Calculations with PBEsol in GPAW 26.7.0 were performed for one candidate at a time, in order to identify among 15 crystals that contain platinum one whose mean nearest-neighbour distance is 2.73 Å, within 0.01 Å. The following table gives the known mean atomic mass of every candidate.

```
candidate    structure  mean atomic mass (u)
TiPtSiGe          P2_1                 85.92
ZnAgPt2         P4/mmm                140.85
MgPt         CsCl type                109.69
Li3AgPt2H4          C2                 52.29
PtRe              Pmma                190.65
CaZrPt4          F-43m                151.94
Cu2PtW          P4/mmm                126.50
Al5CoNi2Pt2       C2/m                 70.14
PdPt3Si2          Amm2                124.64
AlCuPtRh         F-43m                 97.13
AlCoNiPt          Pmmm                 84.92
Ga4NiCu4Pt        P4mm                 78.68
YPt5            P6/mmm                177.38
AlTlPt4P3I3       P3m1                123.78
PtIr              R-3m                193.65
```

Earlier results for crystals that contain platinum show that those with a higher mean atomic mass mostly have a larger mean nearest-neighbour distance. This relation was used to guide the choice of candidates.

A value of 1.83 Å was obtained for the first candidate, Li3AgPt2H4. A crystal with a higher mean atomic mass was needed after this low value, and PtIr, at 193.65 u, was calculated, giving 2.73 Å. This crystal is thus the one that was looked for, and no further candidates were calculated.